We search 10 films with (110) faces for an ionisation energy of 6.59 eV. The tolerance is 0.07 eV. Candidates are calculated one after the other with WC in PySCF 2.15.1. All geometries had been optimized with PBE before this work.

The table lists the band gap of each candidate, taken from earlier calculations.

```json
[
  {"candidate": "Li2S(110)", "crystal structure": "antifluorite", "film": "6.1 Å", "band gap (eV)": 3.21},
  {"candidate": "Zn3TeSe2(110)", "crystal structure": "–", "film": "12 Å, Te at the surface", "band gap (eV)": 1.29},
  {"candidate": "PbTe(110)", "crystal structure": "rock salt", "film": "9.3 Å", "band gap (eV)": 0.92},
  {"candidate": "InP(110)", "crystal structure": "–", "film": "13 Å, P at the surface", "band gap (eV)": 0.95},
  {"candidate": "InAs(110)", "crystal structure": "zinc blende", "film": "10.9 Å", "band gap (eV)": 0.54},
  {"candidate": "Zn3Se2S(110)", "crystal structure": "–", "film": "12 Å, S at the surface", "band gap (eV)": 1.51},
  {"candidate": "BN(110)", "crystal structure": "zinc blende", "film": "5.1 Å", "band gap (eV)": 2.51},
  {"candidate": "CsKSnCl6(110)", "crystal structure": "F-43m", "film": "14.9 Å", "band gap (eV)": 2.58},
  {"candidate": "In3SbP2(110)", "crystal structure": "–", "film": "13 Å, Sb at the surface", "band gap (eV)": 0.32},
  {"candidate": "ZnSe(110)", "crystal structure": "–", "film": "12 Å, Se at the surface", "band gap (eV)": 1.58}
]
```

For films with (110) faces, band gap and ionisation energy mostly rise together in earlier results. A larger band gap therefore suggests a higher ionisation energy. We start with ZnSe(110). It gives 5.59 eV. Below the target, the search moves to a larger band gap and takes CsKSnCl6(110) (2.58 eV). This gives 7.23 eV. A straight line gives about 2.19 eV for the band gap. Among the remaining crystals, BN(110) (2.51 eV) is nearest. The result is 6.62 eV. This crystal matches the target of 6.59 eV. No further candidates are needed.